Target: a Debye temperature of 435.4 K, within 20.0 K. Candidates: 15 crystals that contain arsenic. Method: PBEsol in VASP 6.6.1, one candidate per run.

The known mean atomic masses of the candidates are as follows.

```
candidate             structure  mean atomic mass (u)
Al4Ga2Sb3As2P                Pm                 66.12
Al4SbAs2P                    Pm                 51.31
Cd2AsP3                      C2                 65.44
Ga3SbAs2                  I-4m2                 80.13
K4ZnAsP                     R3m                 46.81
In5Sb2As3                 I-4m2                104.24
Cr2AsP                   Pmn2_1                 52.47
InBAsP                   Pmn2_1                 57.88
InAsO4                   I4_1/a                 42.29
InBAsN                     P3m1                 53.64
GaAs                zinc blende                 72.32
Ga5AsP4                     I-4                 54.74
BaCuAs                    P-6m2                 91.93
Y4As2Se3                  P-6m2                 82.49
RbAsO3         cubic perovskite                 41.68
```

In earlier results for crystals that contain arsenic, a lower Debye temperature mostly comes with a higher mean atomic mass. Candidates are chosen with this in mind.

We start with K4ZnAsP. It gives 197.8 K.

Since this is too low, a crystal with a lower mean atomic mass is taken next: RbAsO3, with a mean atomic mass of 41.68 u, which gives 634.8 K.

A straight line through the last two results puts the target at a mean atomic mass of about 44.02 u. Of the remaining candidates, InAsO4 comes nearest, at 42.29 u. It gives 426.1 K.

The tolerance is met. The search is complete after three runs.